The aim here is to identify, among 8 crystals that contain zinc, a crystal whose band gap equals 0.65 eV within 0.06 eV. Candidates are calculated one after another with WC in GPAW. Relaxation of the crystal structures was carried out in advance with LDA. The table below gives the mean atomic mass of every candidate, which is known in advance.

| candidate | structure | mean atomic mass (u) |
|---|---|---|
| ZnCd3Te4 | P-43m | 114.1 |
| ZnCd5Te6 | P3m1 | 116.1 |
| Zn3SiTe | Pmmm | 70.4 |
| ZnCd3S4 | P-43m | 66.4 |
| CdZnS2 | P-4m2 | 60.5 |
| ZnCd3TeSe3 | R3m | 95.9 |
| Mg2ZnO3 | P-3m1 | 27.0 |
| Zn2Hg2Te2SeS | Pmm2 | 112.3 |

Previous results for crystals that contain zinc indicate that the band gap is mostly smaller where the mean atomic mass is higher. This relation informs the selection.

The first calculation, for Zn3SiTe, gives a band gap of 0.00 eV. Since the value falls short of the target, the next candidate should have a lower mean atomic mass. The choice falls on CdZnS2 (60.5 u), which gives 1.42 eV. A straight line through the last two results places the target at a mean atomic mass of about 65.9 u. Of the remaining candidates, ZnCd3S4 comes closest, with 66.4 u, and gives 1.23 eV. The search concluded without a result after three runs. Taken together with the guiding criterion, the computed values indicate a mean atomic mass between 66.4 u and 70.4 u for the sought crystal, but no untried candidate lies within that range. Of the crystals studied, ZnCd3S4 came nearest, with 1.23 eV.